The aim is to find the biaxial strain in the (0001) plane that brings the density of AlGaB2N4 (P3m1) to 4.487 g/cm³, within 0.020 g/cm³. We answer this with PET-MAD-S 1.6 in UPET. The available settings are limited to -4.5, -3, -1.5 and 0 %.

Our starting point is 0 %, with a result of 4.322 g/cm³. The current value is too low. Since stretching a crystal usually lowers its density, the next run uses −1.5 % and gives 4.438 g/cm³.

We extend the step to −4.5 %, since the last change is in the right direction but insufficient. The result is 4.684 g/cm³. We narrow the range between −4.5 % and −1.5 % with a run at −3 %, which yields 4.559 g/cm³. The target of 4.487 g/cm³ falls between the results of the adjacent settings −3 % and −1.5 %. Both miss the tolerance, so the search finds no suitable setting. The best of the two is −1.5 %, which gives 4.438 g/cm³, and a straight line between the results meets the target at about −2.1 %.